The pressure at which YTaO4 (P-4m2) reaches the band gap I was after

At which pressure does the band gap of YTaO4 (P-4m2) come to 2.11 eV, within 0.01 eV? I tried to answer this with LDA calculations in VASP 6.6.1. The settings available to me were limited to 0, 2.5, 5, 7.5 and 10 GPa.

I started at 0 GPa and got 2.24 eV. At the edge of the available range, the first setting gives a value above the target. The search is thus restricted to one side. Setting 5 GPa is tried next and yields 2.20 eV. Right direction, not far enough. The next run, at 10 GPa, gives 2.11 eV. Since this is within the tolerance, there was no need for another run.